This section looks for a density of 5.52 g/cm³, to within 0.08 g/cm³, among 10 crystals that contain oxygen. The density of each candidate is computed separately with vdW-DF-C09 in SIESTA.

For all candidates, the mean atomic mass is known in advance:

```
candidate             structure  mean atomic mass (u)
KLaNb2O6                  I-42m                 45.98
SrHfO3                   P4/mbm                 62.82
MgSc2SiO6                 P-6m2                 23.83
LiSbSO                      R3m                 44.19
La3TiAl2O9               P4/mmm                 44.17
In2O                      Pn-3m                 81.88
Ca3LaTaAl3O12              Amm2                 35.65
NaNbO3         cubic perovskite                 32.78
SrZrO3                     Pnma                 45.37
NaGaO2                     R-3m                 31.18
```

Since earlier results for crystals that contain oxygen mostly pair a higher mean atomic mass with a higher density, the candidates are chosen accordingly.

The first candidate is LiSbSO, with a density of 4.55 g/cm³. Below the target, the search moves to a higher mean atomic mass and takes SrHfO3 (62.82 u). This gives 7.69 g/cm³. Joining the last two results by a straight line gives about 49.95 u as the mean atomic mass for the target. KLaNb2O6, with 45.98 u, is nearest among those left and gives 5.92 g/cm³. The value is too high, so we turn to SrZrO3, whose mean atomic mass is lower at 45.37 u. Its result is 5.46 g/cm³. The crystal matches the target value 5.52 g/cm³ within the tolerance, which ends the search.